Our target is a surface energy of 0.39 J/m² for SnSb (rock salt), with a tolerance of 0.01 J/m². The setting we vary is the thickness of a film with (110) faces, and each run uses PBEsol in GPAW 26.7.0. In this workflow the setting can take the values 4.3, 8.6, 12.9 and 17.2 Å and nothing in between.

The search begins with a run at 12.9 Å, which gives 0.47 J/m². The value is too high. With only one run we cannot tell the direction, so we try 17.2 Å next and get 0.50 J/m². The result moved away from the target. A run on the other side, at 4.3 Å, gives 0.39 J/m². Since this is close enough to 0.39 J/m², within the tolerance, no further runs are needed. The search took three runs in total.